## On the thickness of a film with (010) faces at which FeCo (Cmmm) attains a prescribed surface energy

Calculations with MACE, using MACE-MPA-0, are employed to determine the thickness of a film with (010) faces at which the surface energy of FeCo (Cmmm) equals 2.187 J/m² to within 0.008 J/m². Calculations are, however, available only at 4, 8.1, 12.1 and 16.1 Å, so the answer must be drawn from these settings alone.

The calculation at 16.1 Å returns 2.350 J/m². At the extreme setting tried first, the value came out too high. This leaves only the settings on one side of it, and of these 8.1 Å is the next to be tried, yielding 2.346 J/m². The direction was correct and the distance insufficient. A run at 4 Å, further along, gives 2.187 J/m². The target of 2.187 J/m² is thereby met to within the tolerance, and the search stops here.